The biaxial strain in its plane required for a chosen minimum direct gap in BiAsTeSe2 (single layer)

The problem is to find the biaxial strain in its plane at which the minimum direct gap of BiAsTeSe2 (single layer) reaches 1.41 eV, within 0.01 eV. Calculations with HSE03 in VASP are used to answer it. The geometries were not optimized anew: they had been relaxed beforehand with PBE. The admissible settings for a run are -2, -1, 0, +1 and +2 %. No other values can be treated.

We begin at 0 %, which yields 1.48 eV. The result lies above the target. To learn in which direction to move, we make a second run at -1 % and obtain 1.51 eV. From a linear estimate based on the last two runs, the target should be reached at about +2.3 %. The run at +2 %, the nearest possible setting, gives 1.41 eV. The result is within the tolerance, so the target of 1.41 eV is met and no further runs are needed.